## Pressure required for a target maximum atomic spin moment in Fe2TeS6 (P4_2/mnm)

A target maximum atomic spin moment of 1.11 μB, with a tolerance of 0.06 μB, is set for Fe2TeS6 (P4_2/mnm). The required pressure is located by calculations with AM05 in VASP. The geometries used here were obtained from an earlier relaxation with r2SCAN. No settings other than 0, 5, 10, 15 and 20 GPa can be used for runs.

The search is started at 5 GPa, where 1.31 μB is obtained. A second run at 0 GPa is needed, because the first value is too high and one run gives no direction. It yields 2.04 μB. Since the last step was in the wrong direction, 10 GPa is tried instead. It yields 1.13 μB. The target of 1.11 μB is thereby met within the tolerance. No further runs are needed.